### The effective hole mass of crystals that contain gallium and the choice of a crystal

Here the search runs over 11 crystals that contain gallium. The aim is an effective hole mass of 0.32 mₑ, within 0.08 mₑ, and each candidate is calculated separately with PBEsol+D3(BJ) in GPAW. All crystal structures were first relaxed with a different method, namely PBE, and then used in these calculations. Earlier calculations give the band gap of every candidate. These values are collected in the following table.

| candidate | structure | band gap (eV) |
|---|---|---|
| MgZnGa4O8 | F-43m | 2.6 |
| AlGa2AsP2 | P3m1 | 1.2 |
| Ga2InN3 | Imm2 | 0.6 |
| Al2Ga2InAs4P | Cm | 0.7 |
| GaInP2 | P-4m2 | 0.7 |
| Ga5InP6 | Cm | 1.0 |
| Al5GaAs4P2 | Cm | 1.3 |
| Al2Ga2SbAs3 | Fmm2 | 0.5 |
| Al2GaIn2As4P | Cm | 0.5 |
| Al4GaP5 | I-4 | 1.5 |
| Na2AlGaSi4O12 | C2 | 4.5 |

Within crystals that contain gallium, earlier results show a larger band gap mostly paired with a larger effective hole mass, and this is what guides the choice here. First we calculate Ga5InP6, which gives 0.22 mₑ. The result lies below the target. We therefore turn to a crystal with a larger band gap, namely AlGa2AsP2 (1.2 eV), and obtain 0.20 mₑ. With AlGa2AsP2 the value moved the wrong way. The band gap guides the search, but it does not decide everything, and we carry on. To bring the value up, we move to a larger band gap and take Al5GaAs4P2, at 1.3 eV. The calculation gives 0.23 mₑ. The value falls short, so we pick Al4GaP5, whose band gap is larger at 1.5 eV. It yields 0.31 mₑ. Since the result is within the tolerance, the search has found its crystal.